### Finding the biaxial strain in the (111) plane that gives AlFe3 (Fm-3m) a chosen magnetocrystalline anisotropy energy

We want to know at which biaxial strain in the (111) plane the magnetocrystalline anisotropy energy of AlFe3 (Fm-3m) reaches -0.0331 meV/atom, within 0.0030 meV/atom. We answer this with PBEsol calculations in the unnamed code. Runs are available at -2, -1, 0, +1 and +2 % and at no other settings.

The search opens with a run at 0 %, which gives 0.0000 meV/atom. This is too high. With a single run we cannot tell which direction to move, so a second run is made at -2 %. It gives 0.0245 meV/atom. At +2 %, the available setting closest to the linear estimate of +2.7 % from the last two runs, the result is -0.0314 meV/atom. This is within the tolerance, so the search is complete.